The mean nearest-neighbour distance of WC (WC type) and the strain along [0001] under uniaxial stress that delivers it

Calculations with PBEsol, run in VASP, are used to find the strain along [0001] under uniaxial stress that brings the mean nearest-neighbour distance of WC (WC type) to 2.182 Å, allowing 0.002 Å either way. Only certain settings are open to the calculations here, namely -2.4, -1.2, 0, +1.2 and +2.4 %.

A first calculation at 0 % comes out at 2.193 Å. So far the value is too high. Since stretching a crystal usually moves its atoms apart, the next setting to try is -2.4 %, which gives 2.177 Å. A linear estimate from the last two runs points to roughly -1.7 %, so the next run is at -1.2 %, the nearest available, giving 2.185 Å. The target of 2.182 Å falls in the gap between two neighbouring settings, -2.4 % and -1.2 %, and neither result is within the tolerance. The search therefore stops with -1.2 % as the closest, at 2.185 Å. Drawing a straight line between the two results suggests the target would be met at about -1.7 %.